## Selection among films that contain bismuth of a crystal with a prescribed minimum direct gap

The aim is to identify, among 12 films that contain bismuth, one with a minimum direct gap of 1.811 eV within 0.090 eV. The candidates are calculated one after the other with PBEsol in GPAW. Values of the mean nearest-neighbour distance are available from earlier calculations for all candidates and are summarised in the following table.

<table>
<tr><th>candidate</th><th>crystal structure</th><th>film</th><th>mean nearest-neighbour distance (Å)</th></tr>
<tr><td>AlInBiP(11-20)</td><td>R3m</td><td>4.3 Å</td><td>2.463</td></tr>
<tr><td>TlBiCl4(010)</td><td>Cmmm</td><td>15.2 Å</td><td>2.761</td></tr>
<tr><td>In4BiSbP2(11-20)</td><td>–</td><td>9 Å, Bi at the surface</td><td>2.608</td></tr>
<tr><td>TaBiO4(110)</td><td>I4_1/amd</td><td>10.5 Å</td><td>1.922</td></tr>
<tr><td>Cd2BiAs(010)</td><td>–</td><td>8 Å, Bi at the surface</td><td>2.698</td></tr>
<tr><td>CuBiS2(010)</td><td>Pnma</td><td>7.8 Å</td><td>2.307</td></tr>
<tr><td>Bi2SO2(100)</td><td>I4/mmm</td><td>7.6 Å</td><td>2.279</td></tr>
<tr><td>BiAsO4(001)</td><td>I4_1/a</td><td>11.6 Å</td><td>1.834</td></tr>
<tr><td>Sr4BiSb(100)</td><td>I4mm</td><td>5.0 Å</td><td>3.280</td></tr>
<tr><td>AgBiSCl2(100)</td><td>Cmcm</td><td>6.0 Å</td><td>2.484</td></tr>
<tr><td>InBiTe2(11-20)</td><td>R-3m</td><td>4.5 Å</td><td>2.954</td></tr>
<tr><td>AgBi2S3Cl(010)</td><td>P2_1/m</td><td>6.0 Å</td><td>2.533</td></tr>
</table>

In earlier results for films that contain bismuth, the minimum direct gap mostly falls as the mean nearest-neighbour distance rises, a larger mean nearest-neighbour distance going with a smaller minimum direct gap. This trend guides the selection.

The first candidate is Cd2BiAs(010), for which a minimum direct gap of 0.372 eV is obtained. Since the value falls short of the target, a candidate with a smaller mean nearest-neighbour distance is chosen, namely BiAsO4(001) (1.834 Å). The calculation yields 2.710 eV. A straight line through the last two points meets the target at a mean nearest-neighbour distance of about 2.166 Å. The candidate nearest to this among those left is Bi2SO2(100) (2.279 Å), which gives 1.743 eV. The result lies within the tolerance of the target, so this is the crystal that was looked for, and the search is concluded after three runs.